## Adjustment of share of Cl replaced by Br to reach a specified transverse speed of sound for AgCl (rock salt)

This search addresses the share of Cl replaced by Br at which AgCl (rock salt) attains a transverse speed of sound of 1.236 km/s (tolerance 0.004 km/s), using VASP at the PBEsol level. Calculations were restricted to 0, 25, 50, 75 and 100 %.

At 25 %, a value of 1.186 km/s is obtained.

As this value lies below the target and the direction of change is not yet known, a second run is performed at 75 %, giving 1.225 km/s.

A linear estimate from the last two runs places the target near 89 %, so the closest available setting, 100 %, is used next and yields 1.238 km/s.

The tolerance is therefore satisfied, and the search was completed after three runs.